The question is which of 12 crystals of space group C2/m that contain oxygen has a minimum direct gap within 0.1 eV of 4.7 eV. LDA calculations in CP2K are done for one candidate at a time. For each candidate, the formation energy is already known from earlier calculations and is shown in the table.

```
candidate  formation energy (eV/atom)
In4GeO8                         −1.72
Ga4GeO8                         −2.09
Ge3SnO8                         −1.93
GaInCu2O4                       −1.39
Al4GeO8                         −3.03
Ge3PbO8                         −1.72
Bi4INO4                         −0.71
MgTiO3                          −3.14
V2Zn2O7                         −2.26
ZrO2                            −3.70
ZnSn2O3                         −1.36
CdSnO3                          −1.50
```

For crystals of space group C2/m that contain oxygen, earlier results indicate that the minimum direct gap is mostly smaller when the formation energy is higher. This rule guided the next choice.

The search begins with CdSnO3, which gives 0.5 eV. Too low a value calls for a lower formation energy. The next candidate, ZrO2 with −3.70 eV/atom, gives 4.6 eV. With this result the search is complete: this crystal is the one required.